## The biaxial strain in the (001) plane at which VWSi2Ge2 (P4/mmm) reaches a target density

We look for the biaxial strain in the (001) plane that brings the density of VWSi2Ge2 (P4/mmm) to 8.798 g/cm³ within 0.020 g/cm³, calculating with SevenNet-0 in SevenNet 0.13.0. The possible settings for a run are limited to -2, -1, 0, +1 and +2 %, so the answer has to be found among these values.

The first run, at 0 %, gives 8.568 g/cm³. So far the result is too low. It is known that stretching a crystal usually lowers its density. The search therefore continues with -2 %, and the calculation returns 8.785 g/cm³. The result lies close enough to the target of 8.798 g/cm³, and the search stops after two runs.